### Crystals of space group P3m1: selection of a crystal with a given isotopically pure lattice thermal conductivity at 300 K

The aim is to identify which of 13 crystals of space group P3m1 has an isotopically pure lattice thermal conductivity at 300 K of 37 W/(m K), within 1 W/(m K). The isotopically pure lattice thermal conductivity at 300 K is calculated for one candidate at a time with PET-OMAD-S in UPET 0.3.1.

The mean atomic mass of each candidate is already known and is listed below.

| candidate | mean atomic mass (u) |
|---|---|
| Al2Ga4As3P3 | 54.2 |
| Cd3HgSe4 | 106.7 |
| MgZn2O3 | 33.8 |
| AlIn3P4 | 61.9 |
| Ga6SbAs4P | 72.6 |
| AlIn3Sb4 | 107.3 |
| Al6SbAs4P | 51.2 |
| SiGe5 | 65.2 |
| YScInN3 | 48.5 |
| AlIn3As4 | 83.9 |
| SiC | 20.0 |
| InCuSe2 | 84.1 |
| Ga4Sb3As | 89.9 |

Among crystals of space group P3m1, a higher mean atomic mass has mostly been found together with a lower isotopically pure lattice thermal conductivity at 300 K in earlier results, and the search is guided accordingly. The search begins with Ga6SbAs4P, giving 15 W/(m K). As the last result is too low, SiGe5, with a lower mean atomic mass (65.2 u), was calculated next and gave 37 W/(m K). The result lies within the tolerance, and the crystal is taken as the one that was looked for.